At which biaxial strain in the (001) plane does the strain normal to the plane of RuTeS (Cm) reach 1.00 %, within 0.20 %? Calculations with PBEsol in VASP can answer this. Runs were possible at a fixed set of settings only. These were -2, -1, +1 and +2 %.

The search begins at -2 %, with a result of 2.09 %. The search tries +1 % next and gets -1.02 %. The reason for this choice is simple. The value was too high, and a crystal that is stretched in a plane usually gets thinner across it. A straight line through the last two runs hits the target at about -0.9 %. The nearest available setting is -1 %. It gives 1.03 %. That meets the target of 1.00 %, so the search is over.